### Target minimum optical phonon frequency: candidates from crystals of space group Imm2

We are looking for a crystal with a minimum optical phonon frequency of 80 cm⁻¹, give or take 4 cm⁻¹, among 11 crystals of space group Imm2. Each candidate is calculated in turn with PET-OMat-S, using UPET. The table below gives the bulk modulus of every candidate, taken from earlier calculations.

| candidate | bulk modulus (GPa) |
|---|---|
| ZrHf4C2N3 | 241 |
| AlCuPt | 164 |
| HfTaNbC3 | 276 |
| GaB2Sb2As | 82 |
| Ga5P4N | 83 |
| BeCd2Se2S | 54 |
| ZnHg2SeS2 | 51 |
| AlGa2Sb2P | 53 |
| In7As2P3N2 | 65 |
| LaZnCu | 54 |
| HfVN2 | 266 |

The choice is steered by earlier results for crystals of space group Imm2, in which bulk modulus and minimum optical phonon frequency mostly rise together, a higher bulk modulus going with a higher minimum optical phonon frequency.

First up is HfVN2, which gives 228 cm⁻¹.

Too high. Moving to a lower bulk modulus, we try AlGa2Sb2P (53 GPa), which gives 54 cm⁻¹.

A straight line through the last two results puts the target at a bulk modulus of about 85 GPa. Of those left, Ga5P4N (83 GPa) is nearest, and it gives 81 cm⁻¹.

This crystal meets the target of 80 cm⁻¹, so no further candidates need checking.